# Finding the share of Sb replaced by As that gives SrZn2Sb2 (P-3m1) a chosen lattice parameter a

I want to find the share of Sb replaced by As at which SrZn2Sb2 (P-3m1) has a lattice parameter a of 4.300 Å, within 0.010 Å. For this I use PW91 in SIESTA. My calculations are limited to the following settings: 0, 16.7, 66.7, 83.3 and 100 %.

Starting at 0 %, I find 4.590 Å. My first run used a setting at one end of the range, and the value came out too high. That leaves settings on one side only, so I try 16.7 % next, which gives 4.534 Å. From a straight line through the two latest points I estimate about 86 %. So I run at 83.3 %, the nearest setting available, and find 4.331 Å. If the value changed linearly, the target would be reached at about 93 %. The closest available setting is 100 %. It gives 4.277 Å. No available setting works here. The target of 4.300 Å falls between the results of the neighbours 83.3 % and 100 %, and neither is within the tolerance. The closest is 100 % at 4.277 Å. Interpolating linearly, I would expect the target at roughly 93 %.